Search among crystals that contain copper for a target Sommerfeld coefficient

To find which of 12 crystals that contain copper reaches a Sommerfeld coefficient of 2.3 mJ/(K²·mol of atoms) within 0.1 mJ/(K²·mol of atoms), we ran PBEsol+DMFT calculations in w2dynamics, one candidate at a time. Structure relaxation had been done in advance, with r2SCAN. DMFT describes the paramagnet at 600 K. Earlier calculations had given the quasiparticle mass enhancement for every candidate, as shown in the following table.

| candidate | mass enhancement |
|---|---|
| ZnCuS2 (P3m1) | 1.0 |
| Al3NiCu2 (P-3m1) | 1.0 |
| NiCuPd2Sn4 (C2/m) | 1.1 |
| V7Cu (Im-3m) | 1.4 |
| AlCuMo (Imma) | 1.1 |
| Al2CuRu (P4/mmm) | 1.1 |
| CuPd2 (I4/mmm) | 1.1 |
| LaCuO3 (cubic perovskite) | 1.3 |
| CoCu3 (Cu3Au type) | 5.3 |
| CuAuPdSn2 (P3m1) | 1.0 |
| ZrNi4Cu (F-43m) | 1.5 |
| HfCuN2 (P3m1) | 1.0 |

Earlier results had shown that, for crystals that contain copper, the quasiparticle mass enhancement and Sommerfeld coefficient mostly rise together, a larger quasiparticle mass enhancement going with a larger Sommerfeld coefficient. This informed the choice.

First calculated was Al2CuRu, with a Sommerfeld coefficient of 0.8 mJ/(K²·mol of atoms). The result fell short of the target, so we went to ZrNi4Cu, whose quasiparticle mass enhancement of 1.5 is larger. It gave 2.1 mJ/(K²·mol of atoms). Since the result was too low, we chose CoCu3, with a larger quasiparticle mass enhancement (5.3). Its result was 2.8 mJ/(K²·mol of atoms). After three runs, the search was stopped. The earlier results and the search rule pointed to a quasiparticle mass enhancement between 1.5 and 5.3 for a target of 2.3 mJ/(K²·mol of atoms). No untried candidate lay in that interval, and the nearest value found was 2.1 mJ/(K²·mol of atoms), for ZrNi4Cu.